The question is at which biaxial strain in the (110) plane the band gap of BaTiO3 (cubic perovskite) reaches 1.63 eV, within 0.01 eV. I answered it with PBE calculations in SIESTA. Calculations can only be done at -4.5, -3, -1.5 and 0 %.

A first calculation at -4.5 % returns 1.56 eV. The opening run was at the limit of the settings and gave too low a value. All other settings are therefore on the same side, and -3 % came next. It returned 1.63 eV. That is within the tolerance, so the search stops here.